## Mean nearest-neighbour distance of Zr2HfNbO8 (P-4m2) as a function of biaxial strain in the (001) plane

The question addressed is at which biaxial strain in the (001) plane the mean nearest-neighbour distance of Zr2HfNbO8 (P-4m2) comes to 2.0379 Å, within 0.0010 Å. It is answered with PET-OMAD-S calculations in UPET. No settings other than -1.5, -0.75, 0, +0.75 and +1.5 % can be used for runs.

A first run is made at +1.5 % and gives 2.0675 Å. The value obtained so far is too high. Since stretching a crystal usually moves its atoms apart, 0 % was run next, and 2.0524 Å was obtained. By linear estimate, the target should be reached at about -1.44 %. The next run is therefore made at -1.5 %, which gives 2.0383 Å. The tolerance is met, and the search is concluded after three runs.